The biaxial strain in the (001) plane is sought at which the strain normal to the plane of Fe2Co3Ni3 (P4mm) comes to -5.1 %, within 0.5 %. The strain normal to the plane is calculated with EAM in LAMMPS 22 Jul 2025. The admissible settings are -3, -1.5, +1.5 and +3 %, and no others.

Starting at +1.5 %: -2.5 %. Result so far: too high. Known relation: a crystal that is stretched in a plane usually gets thinner across it. Next setting accordingly: +3 %. Value: -5.2 %. This is within the tolerance, and the search ends.